**Tuning the surface energy of IrO2 (rutile) through the thickness of a film with (100) faces**

To find the thickness of a film with (100) faces at which IrO2 (rutile) has a surface energy of 1.748 J/m², within 0.007 J/m², a series of MACE-MPA-0 calculations was run in MACE 0.3.16. Runs can be performed at 4.5, 6.8, 9.1 and 11.4 Å, and at no settings in between.

A first calculation at 9.1 Å returns 1.730 J/m². The first value lies below the target, but with only one point the direction is unclear. A second run at 6.8 Å gives 1.701 J/m². The direction of the last step was wrong. Going to 11.4 Å, on the other side, gives 1.751 J/m². The value is close enough to the target, and the search ends after three runs.

All runs are collected in the following table in the order in which they were carried out.

```
thickness (Å)  surface energy (J/m²)
9.1                            1.730
6.8                            1.701
11.4                           1.751
```